The aim was a band gap of 1.425 eV for ZrGeO4 (Cmmm), within 0.005 eV, by adjusting the pressure. All runs were PBEsol calculations in VASP 6.6.1. I should mention that I'm limited to 0, 1.5, 3, 4.5 and 6 GPa, and runs at any other setting aren't possible.

A first calculation at 0 GPa came out at 1.345 eV. The first run used a setting at one end of the range, and its result was too low. That leaves only the settings on one side, so I tried 3 GPa next, which gave 1.397 eV. Drawing a straight line through the last two results gives about 4.6 GPa for the target. The closest setting I could use was 4.5 GPa, and there the result was 1.422 eV. That falls within the tolerance, so no further runs were needed.